We sought, among 11 crystals that contain silicon, one with a density of 5.59 g/cm³, within 0.40 g/cm³. The density was calculated for one candidate at a time, using PBEsol in VASP 6.6.1. The mean atomic mass of each candidate is already known and listed below.

<table>
<tr><th>candidate</th><th>structure</th><th>mean atomic mass (u)</th></tr>
<tr><td>SiO2</td><td>fluorite</td><td>20</td></tr>
<tr><td>Al3Mo3Si2Ge</td><td>C2</td><td>55</td></tr>
<tr><td>HfZnSi2O7</td><td>C2</td><td>37</td></tr>
<tr><td>Os2Si3</td><td>P-4c2</td><td>93</td></tr>
<tr><td>CoPdW8Si2</td><td>P422</td><td>141</td></tr>
<tr><td>Ca2Si</td><td>antifluorite</td><td>36</td></tr>
<tr><td>Ta3Nb2Si3C2</td><td>Imm2</td><td>84</td></tr>
<tr><td>SiO2</td><td>Cmce</td><td>20</td></tr>
<tr><td>SiGeSn2O8</td><td>P3m1</td><td>39</td></tr>
<tr><td>Co2Ni2SiGe3</td><td>Pm</td><td>60</td></tr>
<tr><td>HfCoSi</td><td>half-Heusler</td><td>89</td></tr>
</table>

In earlier results for crystals that contain silicon, those with a higher mean atomic mass were mostly found to have a higher density, and the candidates were selected accordingly.

1. The first candidate, Al3Mo3Si2Ge, gives a density of 6.41 g/cm³.
2. With the value above the target, we turned to HfZnSi2O7, whose mean atomic mass is lower at 37 u, giving 5.42 g/cm³.

At 5.42 g/cm³, HfZnSi2O7 satisfies the condition.